Setting the pressure to obtain a given volume per atom for ZnCu (CsCl type)

Calculations with PBEsol in VASP locate the pressure at which the volume per atom of ZnCu (CsCl type) comes to 11.60 Å³, accepting a deviation of 0.04 Å³. We compute this quantity only at 0, 2.5, 5 and 10 GPa.

A first calculation at 0 GPa gives 12.36 Å³.

The value so far is too high. Since pressure lowers the volume per atom, the next run uses 5 GPa, which gives 11.94 Å³.

A linear estimate from the last two runs puts the target near 9.0 GPa, so we run at 10 GPa, the closest available setting, and obtain 11.60 Å³.

This run satisfies the tolerance and completes the search.